Search of crystals that contain manganese for a crystal of given transverse speed of sound

Which of 11 crystals that contain manganese has a transverse speed of sound of 4.066 km/s, within 0.100 km/s? I calculate the transverse speed of sound one candidate at a time with r2SCAN in the unnamed plane-wave code.

The table below lists the volume per atom of every candidate, taken from earlier calculations.

```
candidate              volume per atom (Å³)
Mn2N (P-31m)                          9.954
MnCO3 (R-3c)                         10.197
SrMnWO6 (P312)                       13.294
MnPdSb (half-Heusler)                19.922
MnInNiRh (Pmmm)                      14.642
Mn4Co3Pt (P4/mmm)                    12.384
MnAl2Si (P6_3/mmc)                   13.554
TiMnRhGe (F-43m)                     13.111
MnB (I4_1/amd)                        8.391
MnCo2Si (Heusler)                    10.883
MnPtSb (half-Heusler)                19.986
```

Among crystals that contain manganese, a larger volume per atom has mostly gone with a lower transverse speed of sound in earlier results. This guides which candidate I try next.

The first candidate is MnB, and its transverse speed of sound comes out as 5.537 km/s.

Above the target, so the next candidate should have a larger volume per atom. TiMnRhGe, at 13.111 Å³, gives 3.640 km/s.

Drawing a straight line through the last two points, I expect the target at a volume per atom of roughly 12.051 Å³. I pick Mn4Co3Pt (12.384 Å³) and get 3.224 km/s.

Mn4Co3Pt moved the result further from the target, so the volume per atom alone is not a reliable guide. Since the value falls short, I move to a smaller volume per atom and choose Mn2N (9.954 Å³). The result is 4.155 km/s.

This is the crystal I was looking for, so the search ends here.